Using PBEsol in VASP, the transverse speed of sound of 15 crystals of space group Cm is calculated one candidate at a time until one lies within 0.1 km/s of 3.9 km/s. The mean atomic mass of each candidate is already known and is listed below.

| candidate | mean atomic mass (u) |
|---|---|
| Sc3GaN4 | 32.6 |
| Al4Sb3As | 68.5 |
| Al3Ga2InAs3P3 | 54.4 |
| Sc3AlInN5 | 34.7 |
| Al4Sb2AsP | 57.2 |
| Sc2SiGeO7 | 27.5 |
| AlIn3SbAsP2 | 78.8 |
| Mg2SeS | 39.9 |
| Si9Ge2Sn | 43.1 |
| Ga5SbAs4 | 77.0 |
| Cu2HgSiTe3S | 96.3 |
| Al3GaSb3P | 68.4 |
| Cd4SeS3 | 78.1 |
| In4N3Cl3 | 60.8 |
| MgCdTe2 | 98.0 |

The choice is guided by earlier results for crystals of space group Cm, in which a higher mean atomic mass mostly coincides with a lower transverse speed of sound.

The first candidate is Mg2SeS, with a transverse speed of sound of 2.4 km/s.

This is too low, so a crystal with a lower mean atomic mass is next: Sc2SiGeO7, with a mean atomic mass of 27.5 u. It gives 3.9 km/s.

With a result inside the tolerance, this is the crystal sought, found after two runs.